Target: a minimum direct gap of 2.177 eV for CdSiP2 (I-42d), with a tolerance of 0.007 eV. The setting to vary is the thickness of a film with (110) faces, and the calculations use HISS+SOC in the unnamed code. All structures used here come from a prior relaxation with HSE06. We can only run the calculations at 6, 10, 14 and 18 Å.

We start at 14 Å and get 2.161 eV.

This falls short of the target. A second run at 10 Å shows how the value responds, giving 2.046 eV.

This moved away from the target. We switch to the other side and run at 18 Å, which gives 2.178 eV.

This is within the tolerance, so the search ends here.